# Finding the biaxial strain in the (11-20) plane at which NbN (WC type) reaches a target strain normal to the plane

In this protocol the biaxial strain in the (11-20) plane is varied until the strain normal to the plane of NbN (WC type), calculated with PBEsol in the unnamed plane-wave code, matches 0.6 % within 0.1 %. Runs are available at -2, -1, +1 and +2 % and at no other setting.

We begin at -2 %, where the calculation yields 1.4 %. As the current result is too high and a crystal that is stretched in a plane usually gets thinner across it, the search continues on the side this indicates, with +1 %. That run gives -0.6 %.

A straight line through the last two runs reaches the target at about -0.8 %. The nearest available setting is -1 %, and there the calculation gives 0.6 %. That is close enough to the target, so the search stops at this point, having taken three runs.